**Which strain along [0001] under uniaxial stress gives TaNbCN (P3m1) the wanted volume per atom**

The question was at which strain along [0001] under uniaxial stress the volume per atom of TaNbCN (P3m1) reached 11.119 Å³, within 0.020 Å³. We answered it with PBEsol calculations in GPAW. We could run the calculations at -2.4, -1.2, 0, +1.2 and +2.4 % and at no other settings.

At 0 %, the first run gave 10.931 Å³.
The current value was too low. The next step followed from the fact that stretching a crystal usually gives it more volume. We chose +2.4 %. It gave 11.110 Å³.
That met the tolerance. The search was over after two runs.